The task is to find the strain along [010] under uniaxial stress that brings the transverse strain of FeNiB2 (Amm2) to 0.28 %, within 0.06 %. Each run uses MACE-MPA-0 in MACE 0.3.16. Runs are possible at -2, -1, +1 and +2 % only.

The search begins at +1 %, which yields -0.29 %. So far the result is too low, and a crystal that is stretched in one direction usually shrinks across it. The next run therefore uses -2 % and yields 0.59 %. A linear estimate from the last two runs puts the target near -0.9 %. The run at -1 %, the closest setting available, gives 0.28 %. This lies within the tolerance, so the search stops here.